# Search among crystals of 5 elements for a specified longitudinal speed of sound

This memo reports a search among 9 crystals of 5 elements for one with a longitudinal speed of sound of 4.418 km/s, to within 0.100 km/s. Candidates are calculated one after another with MACE-MPA-0 using MACE.

Earlier calculations give the mean nearest-neighbour distance for every candidate, as listed below.

\begin{tabular}{lrr}
\hline
candidate & structure & mean nearest-neighbour distance (Å) \\
\hline
AlCdCuHgSe4 & I-4 & 2.5060 \\
BaSrHfTiO6 & Pmmm & 2.1817 \\
LaLuScAlO6 & R3 & 2.0427 \\
ZrHfCoNi3Si4 & P2 & 2.3791 \\
Cs4NaLi3Si2O8 & P1 & 2.0312 \\
LaY3Si6N8O6 & Cm & 1.8101 \\
Ni2Pd2PtRuSi3 & Amm2 & 2.3699 \\
ZrHfTa2Nb2N6 & Cm & 2.2035 \\
MgZnCd2Hg2Te6 & C2 & 2.7995 \\
\hline
\end{tabular}

Within crystals of 5 elements, the mean nearest-neighbour distance and the longitudinal speed of sound have tended to move in opposite directions: those with a larger mean nearest-neighbour distance mostly have a lower longitudinal speed of sound. This informs the choice.

Starting with BaSrHfTiO6 gives a longitudinal speed of sound of 6.653 km/s. Too high. Moving to a larger mean nearest-neighbour distance, the next candidate is AlCdCuHgSe4 (2.5060 Å), which gives 3.546 km/s. From the last two results, a linear estimate calls for a mean nearest-neighbour distance of roughly 2.4150 Å. Next is ZrHfCoNi3Si4, with 2.3791 Å, returning 6.088 km/s. After three runs, the search ends without a candidate. The guiding rule and the data collected place the required mean nearest-neighbour distance between 2.3791 Å and 2.5060 Å, and no remaining untried candidate lies there. Closest result: AlCdCuHgSe4, with 3.546 km/s.